# Adjusting pressure to reach a chosen lattice parameter c in Al2Ga3Sb5 (R3m)

The question is at which pressure the lattice parameter c of Al2Ga3Sb5 (R3m) comes to 52.721 Å, within 0.080 Å. The runs use PET-OMat-S+D3(BJ) in UPET. Only the settings 0, 1.5, 3 and 6 GPa can be computed.

Start at 0 GPa. The run gives 53.167 Å. The value is too high. We know that pressure usually shortens the lattice parameters. So we move to 3 GPa. The result is 52.267 Å. A linear estimate from the last two runs gives about 1.5 GPa. The run is made at 1.5 GPa, the nearest setting. Result: 52.687 Å. This lies within the tolerance. The search is complete after three runs.